The aim is to find the biaxial strain in the (0001) plane that brings the in-plane stress of Al3Ga3SbAs5 (P3m1) to 2.5 GPa, within 0.3 GPa. This is done by a sequence of calculations with PET-OMat-S in UPET. The settings open to calculation are restricted to -2, -1, +1 and +2 %.

At −1 %, the first run yields −1.4 GPa. The value obtained so far is too low. Since more stretching needs more tensile stress, the next run is made at +1 %, which gives 1.4 GPa.

A linear estimate from the last two runs places the target at about +1.8 %. The run is therefore made at +2 %, the nearest available setting, and yields 2.6 GPa. With this result the target of 2.5 GPa is reached within the tolerance, and the search is ended.